Pressure as a control on the lattice parameter a of VGaS4 (Cmmm)

The task was to find the pressure that brought the lattice parameter a of VGaS4 (Cmmm) to 7.6075 Å, within 0.0100 Å. Calculations were done with PBEsol in VASP. Only the settings 0, 3, 6 and 12 GPa were accessible to the calculations.

We started at 3 GPa, which gave 7.7669 Å.

So far the value had been too high. As pressure usually shortens the lattice parameters, the search continued at 12 GPa, where the result was 7.6078 Å. This was within the tolerance, and the search ended after two runs.